This search seeks the biaxial strain in its plane for which CrClO (single layer) has an ionisation energy of 7.583 eV, with a tolerance of 0.010 eV. Each run is an HSE06 calculation performed in VASP 6.6.1. Structural relaxation was carried out beforehand with a different method, PBEsol. Within this study, a crystal can be evaluated at 0, +0.8, +1.6 and +2.4 % only.

The initial setting is +0.8 %. This gives 7.657 eV.
As the result exceeds the target and its dependence on the setting is not yet known, a second point is taken at 0 %, which gives 7.583 eV.
The result at 0 %, 7.583 eV, is sufficiently close to 7.583 eV. In total, two runs were needed.